Searching crystals that contain yttrium for a target formation energy

The task is to find, among 12 crystals that contain yttrium, a crystal with a formation energy of -1.7971 eV/atom, within 0.1000 eV/atom. Each candidate is calculated in turn with PBE in the unnamed plane-wave code. From earlier calculations we already know the mean nearest-neighbour distance of each candidate:

```
candidate     structure  mean nearest-neighbour distance (Å)
Y2Sc2AlIn3N8         P2                               2.2314
CsYMg8             C2/m                               3.1731
La2YAlO6             Pm                               2.0543
CsYAg8             C2/m                               2.9248
Y4Sb2Te3          P-43m                               3.0333
LaYSc2O6         P4/mmm                               2.1859
YScGaN3            Imm2                               2.2123
LuYAl2O6         P4/mmm                               2.0023
YSc2Al2N5           R3m                               2.1891
YSc2N3             C2/m                               2.2868
Ca2YInTe5          P2_1                               2.9843
LaYTi2O6         P4/mmm                               2.1187
```

We let earlier results for crystals that contain yttrium guide the choice. In those, the ones with a larger mean nearest-neighbour distance mostly have a higher formation energy.

The search begins with LaYTi2O6, which gives -3.0601 eV/atom. With the result below the target, the next choice is YSc2N3, which has a larger mean nearest-neighbour distance of 2.2868 Å. Its result is -1.7817 eV/atom. That matches the target of -1.7971 eV/atom, so this is the crystal we were looking for, found after two runs.